### Finding a crystal of the required band gap among crystals of four elements

Aim: find among 10 crystals of four elements one whose band gap is 3.59 eV, within 0.20 eV. Candidates are run one by one with TASK in GPAW. The geometries used here come from an earlier relaxation with r2SCAN. Below, for each candidate, is its mean atomic mass, which is known beforehand.

| candidate | mean atomic mass (u) |
|---|---|
| Sr2HfTiO6 (I4/m) | 49.76 |
| Ba3TaNbO8 (R3m) | 62.60 |
| Be2GeSnAs4 (I-4) | 63.63 |
| Cs2NaYCl6 (Fm-3m) | 59.04 |
| CsYHgSe3 (Cmcm) | 109.89 |
| TiGeSn2O8 (Cmm2) | 40.49 |
| Ba2ZrTiO6 (Fm-3m) | 50.97 |
| LuScAs2O8 (I-4m2) | 41.48 |
| NaLi2LaSb2 (P-3m1) | 69.88 |
| Mg2InCuSe4 (P1) | 67.86 |

As a guide: in earlier results for crystals of four elements, a higher mean atomic mass usually came with a smaller band gap.

A first run on Be2GeSnAs4 returns a band gap of 1.26 eV. The value falls short, so we pick LuScAs2O8, with a lower mean atomic mass of 41.48 u. Result: 5.54 eV. The last two results, joined by a straight line, point to a mean atomic mass of about 51.57 u. Running Ba2ZrTiO6 (50.97 u), the nearest remaining, gives 3.25 eV. On a straight line through the last two results, the target would lie at a mean atomic mass of roughly 49.56 u. Among the remaining candidates Sr2HfTiO6 comes closest, with 49.76 u. It gives 3.61 eV. This crystal is the one sought, and the search ends.